Search over biaxial strain in the (11-20) plane for a given density in Mn3Co2O5 (R-3m)

For Mn3Co2O5 (R-3m), the biaxial strain in the (11-20) plane that gives a density of 5.98 g/cm³, within 0.01 g/cm³, is sought here with rigid-ion Morse in LAMMPS. Calculations can be carried out only at the following settings: -2.25, -1.5, -0.75 and 0 %.

A first run at 0 % yields 5.81 g/cm³. Physically, stretching a crystal usually lowers its density. The value so far being too low, the next run uses -1.5 % and produces 5.92 g/cm³. Drawing a straight line through the last two results points to about -2.32 %. At -2.25 %, the nearest setting available, the result is 5.98 g/cm³. The search is complete, since this value is within the tolerance.